The question was what pressure brings the Fermi velocity of SiSn (I-4m2) to 13.009 ×10⁵ m/s, give or take 0.020 ×10⁵ m/s. I searched for the answer with PBEsol in the unnamed code. The settings available to me are 0, 1.5, 3 and 6 GPa, and nothing in between.

The first calculation was at 0 GPa. It came out at 12.530 ×10⁵ m/s. The value from my first run was too low, and that run had used the last setting available in that direction. That left one side only, so I tried 3 GPa and got 12.792 ×10⁵ m/s. A linear estimate from the two latest runs gives about 5.5 GPa. The nearest available setting is 6 GPa, and there the result was 13.002 ×10⁵ m/s. That does it: 6 GPa, with a value of 13.002 ×10⁵ m/s, found in three runs.